Finding the biaxial strain in the (001) plane at which Si2GeSn3N8 (Pm) reaches a target mean nearest-neighbour distance

For Si2GeSn3N8 (Pm), the question was which biaxial strain in the (001) plane would bring the mean nearest-neighbour distance to 1.8381 Å, within 0.0010 Å. Runs with PBEsol in VASP 6.6.1 were made to settle it. Calculations were limited to the settings -2.4, -1.2, 0, +1.2 and +2.4 %.

We began at 0 % and obtained 1.8431 Å.

At this stage the value was too high. It is known that stretching a crystal usually moves its atoms apart. The search therefore continued with −1.2 %, and the result was 1.8385 Å. The value was within the tolerance of the target, which ended the search.